This search uses GLLB-SC in GPAW to calculate the band gap of 13 crystals that contain magnesium, one at a time, until one comes to 6.148 eV within 0.200 eV. The geometries come from an earlier relaxation with PBEsol.

Here is the mean atomic mass of every candidate, which is known beforehand.

```
candidate   structure  mean atomic mass (u)
Mg5HgSe5S          Cm                 62.42
Ca2MgC3N6        C2/m                 18.71
MgGeAs2        Pna2_1                 61.69
Mg4ZnCdAs4         Pm                 57.47
MgSiN2          I-42d                 20.10
Mg3SbH3         Pm-3m                 28.24
Mg2SnF6         P-62m                 31.26
Mg3CdF8          Amm2                 28.11
SrMg3O4         Pm-3m                 28.07
MgZnSi2N4        P2_1                 25.24
MgCN2            R-3m                 16.08
Mg6ZnCdO8      P4/mmm                 28.23
Mg3CdO4         Pm-3m                 31.17
```

In earlier results for crystals that contain magnesium, a smaller band gap mostly came with a higher mean atomic mass, so the mean atomic mass serves as a guide.

We start with Mg3SbH3. Its band gap comes out at 3.699 eV.

Below target. Next is MgCN2, chosen for its lower mean atomic mass (16.08 u), and it gives 6.158 eV.

This crystal fits the target, and the search ends here.